**Screening crystals that contain mercury for minimum direct gap**

This section identifies which of 13 crystals that contain mercury has a minimum direct gap of 0.57 eV, within 0.10 eV. The minimum direct gap is calculated for one candidate at a time with r2SCAN+D4 in VASP.

The table below lists the mean nearest-neighbour distance of each candidate, taken from earlier calculations.

| candidate | structure | mean nearest-neighbour distance (Å) |
|---|---|---|
| HgSe | P3_121 | 2.525 |
| Cd2HgSe3 | P3m1 | 2.653 |
| MgHgSe2 | P3m1 | 2.598 |
| ZnHgS2 | P-4m2 | 2.392 |
| Hg3Bi2S2Cl8 | C2/m | 2.589 |
| CdHgI2Br2 | Pmm2 | 2.711 |
| HgBr | I4/mmm | 2.587 |
| HgF | I4/mmm | 2.176 |
| HgTe | P3_121 | 2.726 |
| MgHgS2 | P-4m2 | 2.470 |
| MgHgTe2 | P3m1 | 2.802 |
| Cd2HgTe3 | P3m1 | 2.829 |
| HgI | I4/mmm | 2.696 |

For crystals that contain mercury, previous results show a smaller minimum direct gap in most cases where the mean nearest-neighbour distance is larger. This relation directs the search.

The search begins with CdHgI2Br2, whose minimum direct gap comes out as 1.86 eV. Since the result is too high, Cd2HgTe3 is chosen next for its larger mean nearest-neighbour distance (2.829 Å). Its calculation yields 0.42 eV. Following a straight line through the two most recent results leads to a mean nearest-neighbour distance near 2.817 Å. The next candidate is therefore MgHgTe2, at 2.802 Å, giving 0.64 eV. This crystal thus meets the target of 0.57 eV within the tolerance and ends the search after three runs.